The aim was a lattice parameter a of 4.12 Å for Li2AlCuAs2 (R3m), with a tolerance of 0.01 Å, reached by varying the pressure. All runs were done in VASP 6.6.1 at the PBEsol level. Runs were available for 0, 2.5, 5 and 10 GPa, and only for these.

A first run was made at 2.5 GPa. It gave 4.07 Å. The result up to this point was too low, and pressure usually shortens the lattice parameters. The search accordingly moved to 0 GPa, where the value was 4.12 Å. The search ended here, since the result was within the tolerance.